### Finding a target shear modulus within crystals that contain aluminium

The task is to find, among 11 crystals that contain aluminium, a crystal whose shear modulus is 18 GPa, within 2 GPa. Each candidate is calculated in turn with PET-OMat-S as implemented in UPET 0.3.1. The table below lists the formation energy of the candidates, as obtained in earlier calculations.

| candidate | formation energy (eV/atom) |
|---|---|
| TiAl3Ni4 (Im-3m) | −0.57 |
| Mg6Zn2AlN (P4/mmm) | 0.18 |
| AlCoNiIr (Pmmm) | −0.35 |
| ZrAlC2 (R-3m) | −0.07 |
| Zr5Al2C3 (R-3m) | −0.76 |
| AlGa5Bi6 (Cm) | 0.06 |
| Sc2AlGaN4 (Pm) | −1.30 |
| AlFe2Sn (R-3m) | 0.00 |
| AlGa3SbP3 (Pmm2) | −0.36 |
| Al2CuAg2 (R3m) | −0.03 |
| Al3InSb3As (Cm) | −0.18 |

For crystals that contain aluminium, earlier results indicate that the shear modulus is mostly lower when the formation energy is higher. The search makes use of this.

We start with ZrAlC2, which gives 66 GPa.

Since the result is too high, the next candidate should have a higher formation energy. We choose AlGa5Bi6, with 0.06 eV/atom, and obtain 19 GPa.

This crystal matches the target of 18 GPa within the tolerance and is the one that was looked for.